The question is which of 11 crystals of four elements has a density of 4.749 g/cm³, to within 0.200 g/cm³. To answer it, we calculate the density candidate by candidate, using MACE-MPA-0 in MACE.

The mean atomic mass is already known for every candidate. Here it is:

| candidate | structure | mean atomic mass (u) |
|---|---|---|
| YSc2Al2N5 | R3m | 30.3 |
| Sn3PO4F3 | R3 | 46.2 |
| LaGdGe2Sn2 | Pmm2 | 113.1 |
| Ga2In3Te3Se2 | C2/m | 102.5 |
| YSc8InN10 | P-1 | 35.2 |
| Ba4Cu2S3O3 | Cm | 68.4 |
| ZnCuSn2O6 | R3 | 46.2 |
| Cu2AuPdSn2 | P4/nmm | 111.3 |
| AlGaAg2Te4 | I-4 | 102.9 |
| In3Ni5AgAu7 | Amm2 | 132.8 |
| ZrHfMoN3 | P3m1 | 67.9 |

Here is a helpful pattern from earlier results: among crystals of four elements, the mean atomic mass and the density mostly rise together. So we let the mean atomic mass guide our choice. We start with LaGdGe2Sn2. Its density comes out as 7.050 g/cm³. The value is above the target. We move to a lower mean atomic mass and pick Ba4Cu2S3O3, with 68.4 u, which gives 5.001 g/cm³. A linear estimate based on the last two results points to a mean atomic mass of about 62.9 u. We pick ZrHfMoN3, whose mean atomic mass of 67.9 u is nearest among the remaining crystals, and get 9.906 g/cm³. ZrHfMoN3 moved us away from the target, which the rule of thumb did not predict. This shows that the mean atomic mass is only part of the story. We continue the search. Since the result is too high, the next candidate should have a lower mean atomic mass. We take YSc2Al2N5 (30.3 u) and get 4.613 g/cm³. This crystal meets the target of 4.749 g/cm³, so no more candidates need to be checked. In total the search took four runs.